The task is to find the pressure at which Ta2CoRu (P4/mmm) has a lattice parameter a of 3.058 Å, to within 0.003 Å. The calculations use PBEsol in VASP 6.6.1. Keep in mind that runs are possible only at 0, 4, 8 and 12 GPa.

The starting run at 0 GPa comes out at 3.067 Å. The value so far is too high. Since pressure usually shortens the lattice parameters, the next run uses 8 GPa, which gives 3.038 Å. The linear estimate from the two latest results is about 2.5 GPa. The closest setting to that is 4 GPa, which gives 3.052 Å. Here the search ends without a match. The results for 0 GPa and 4 GPa lie on either side of 3.058 Å, and both are outside the tolerance. The better of the two is 4 GPa, at 3.052 Å. Linear interpolation puts the target at about 2.4 GPa.